### Search among crystals that contain ruthenium for a target density of states near the Fermi level

Among 8 crystals that contain ruthenium, the one with a density of states near the Fermi level of 1.095 states/eV per atom, within 0.010 states/eV per atom, is sought. The density of states near the Fermi level is calculated with PBE+D3(BJ) in the unnamed plane-wave code for one candidate at a time.

For each candidate, the volume per atom obtained in earlier calculations is shown below.

\begin{tabular}{lr}
\hline
candidate & volume per atom (Å³) \\
\hline
RuWO4 (P-6m2) & 11.6 \\
RuSe2 (CdI2 type) & 18.8 \\
PdRu3 (Cu3Au type) & 13.7 \\
IrRu3 (Cu3Au type) & 13.6 \\
RuSe2 (P6\_3/mmc) & 19.6 \\
NbRu3 (Cu3Au type) & 14.4 \\
AgRu3 (Cu3Au type) & 14.3 \\
RhRu3 (Cu3Au type) & 13.5 \\
\hline
\end{tabular}

The choice of candidates is guided by earlier results for crystals that contain ruthenium, in which a larger volume per atom mostly goes with a higher density of states near the Fermi level. A first calculation is made for IrRu3, yielding 0.929 states/eV per atom. A larger volume per atom is sought in the next candidate because the last result lies below the target. This leads to NbRu3, with 14.4 Å³, which gives 1.099 states/eV per atom. The search ends here, since this crystal reaches the target of 1.095 states/eV per atom within the tolerance after two runs.